For BaVZnO4 (I4mm), the question is which pressure yields a mean nearest-neighbour distance of 1.997 Å within 0.001 Å. Calculations with LDA, carried out in VASP, provide the answer. Calculations are available only at the following settings: 0, 2.5, 5 and 10 GPa.

Starting at 0 GPa, the result is 2.003 Å. The current value is too high, and the physics offers a clear guide here: pressure usually brings the atoms closer together. Following this, the search turns to 2.5 GPa, where the value is 1.997 Å. The value falls within the tolerance, and the search stops here, having used two runs.